This search asks which of 8 crystals that contain lanthanum has a minimum direct gap of 3.664 eV, within 0.100 eV. We calculate the minimum direct gap with PW91 in SIESTA 5.4.2, one candidate at a time. The crystal structures come from an earlier relaxation with PBE. The mean atomic mass is available in advance for every candidate and appears in the table below.

```
candidate   structure  mean atomic mass (u)
LaAgSO           P3m1                 73.71
LaSc2AlO6          R3                 35.18
LaGaO3           R-3c                 51.33
LaScGaN3         P3m1                 49.27
BaCaLaAsO6      F-43m                 48.72
LaLuY2O6         P3m1                 58.77
LaAl2BiO6       P-3m1                 49.78
LaScAl2O6       P-3m1                 33.38
```

In earlier results, crystals that contain lanthanum whose mean atomic mass is higher mostly show a minimum direct gap that is smaller. The choice of candidates relies on this.

For LaAgSO, the first candidate, the calculation yields 0.260 eV. That is too low, so the next candidate has a lower mean atomic mass: BaCaLaAsO6, at 48.72 u. It gives 3.428 eV. The result falls short of the target. We pick LaSc2AlO6, with a lower mean atomic mass of 35.18 u, and obtain 4.297 eV. After three runs, the search stops with no crystal found. The results and the search rule place the mean atomic mass of the wanted crystal between 35.18 u and 48.72 u. No untried candidate lies in this interval. The nearest value comes from BaCaLaAsO6, with 3.428 eV.